**Finding a target density among crystals that contain tantalum**

Among 12 crystals that contain tantalum, the question is which has a density of 9.5 g/cm³, within 0.2 g/cm³. To answer it, candidates are calculated in turn with HSE06 in the unnamed plane-wave code. The table below lists each candidate with its mean atomic mass, which is known in advance.

```
candidate          mean atomic mass (u)
TaWMo4 (Cmmm)                       125
TaRuN (P4/nmm)                       99
TaCd2N3 (C2/m)                       75
TaGe (rock salt)                    127
Ta3Mo2 (R-3m)                       147
Hf6Ta (I4/mmm)                      179
Ta2C (R-3m)                         125
TaCo2Si2 (I4/mmm)                    71
Ta2C (CdI2 type)                    125
HfTaVC3 (Imm2)                       74
TaMoN2 (Pmma)                        76
Ta2C (P-31m)                        125
```

Earlier data on crystals that contain tantalum show a tendency that helps here. Those with a higher mean atomic mass mostly also have a higher density, and the next candidate is chosen accordingly.

The search starts with TaGe, which gives 11.9 g/cm³. The value is too high. A lower mean atomic mass should help, so TaMoN2 (76 u) is next. Its result is 12.5 g/cm³. This is a step in the wrong direction. For TaMoN2 the mean atomic mass did not predict the result well, which shows that other factors matter too. The search goes on. Since the result lies above the target, we turn to a crystal with a lower mean atomic mass. This is TaCo2Si2, at 71 u, and it gives 9.6 g/cm³. This crystal is the one that was looked for, so the search ends here.